Which biaxial strain in the (001) plane gives Be2C (antifluorite) the wanted basal-plane lattice thermal conductivity at 300 K

We searched for the biaxial strain in the (001) plane that gave Be2C (antifluorite) a basal-plane lattice thermal conductivity at 300 K of 120.7 W/(m K), within 3.0 W/(m K). The calculations used PET-OMat-S in UPET. Runs were possible only at -3, -1.5, +1.5 and +3 %.

We started at -3 %. The result was 137.0 W/(m K).

The first run had used the setting at one end of the range. Its result was too high. Only settings on one side were left. The next was +1.5 %. It gave 92.1 W/(m K).

A straight line through the last two runs reached the target at about -1.4 %. The nearest available setting was -1.5 %. It gave 121.8 W/(m K).

The target was 120.7 W/(m K), and this result fell within the tolerance. The search ended.